PBEsol calculations with Quantum ESPRESSO locate the share of W replaced by Ta giving HfW3O8 (C2/m) a formation energy of -2.44 eV/atom (tolerance 0.03 eV/atom). The accessible settings are restricted to 0, 33.3, 66.7 and 100 %.

Starting at 66.7 % gives -2.63 eV/atom. Too low, but the trend is not yet known. A second run at 0 % yields -2.24 eV/atom. From a straight line through the last two points, the target lies near 34 %. The run at 33.3 %, closest to it, yields -2.44 eV/atom. This is within tolerance of the target, and no further runs are needed.